### A crystal with the chosen mean nearest-neighbour distance among crystals of four elements

I am looking for a crystal among 10 crystals of four elements whose mean nearest-neighbour distance is 2.2300 Å, within 0.0200 Å. Each candidate is calculated in turn with PBEsol in Quantum ESPRESSO. For all candidates the mean atomic mass is known in advance:

```
candidate   structure  mean atomic mass (u)
NiAgPI            R3m                    81
LiLa4AuO8        Cmmm                    63
ZrHfSiGe         Pmmm                    93
CdCo2SiO6       P-3m1                    35
Sr2FeMoO6       Fm-3m                    42
LaAlAu2O4        C2/m                    78
Sr3HfNb2O9      P-3m1                    51
TaNbCrN3         Imm2                    61
TiNiIr2Si4         Pm                    75
Pd2IrRuGe2      P-6m2                   109
```

The choice is guided by earlier results for crystals of four elements. In these, crystals with a higher mean atomic mass mostly also have a larger mean nearest-neighbour distance.

TiNiIr2Si4 is calculated first and gives 2.3339 Å.

Above target. The next choice is LiLa4AuO8, with a lower mean atomic mass of 63 u, giving 2.2189 Å.

With this, the crystal that meets the target of 2.2300 Å is found, and the search ends.